At which pressure does the maximum atomic spin moment of BaMnSb2 (I4/mmm) come to 4.28 μB, within a tolerance of 0.01 μB? Calculations with HSE06, carried out in VASP, are used to answer this. The calculations were performed on crystal structures that had first been relaxed with r2SCAN. Runs were possible at 0, 2, 4 and 8 GPa only, and the discussion below is confined to these settings.

The first calculation, at 0 GPa, gives 4.34 μB. With the initial run placed at the end of the range and its result lying above the target, every remaining candidate setting lies on a single side. Of these, 2 GPa is taken next, and it gives 4.31 μB. A straight line through the last two results reaches the target at about 4.0 GPa. The nearest available setting is 4 GPa, which gives 4.28 μB. The deviation from the target is within the tolerance. The search is accordingly complete after three runs.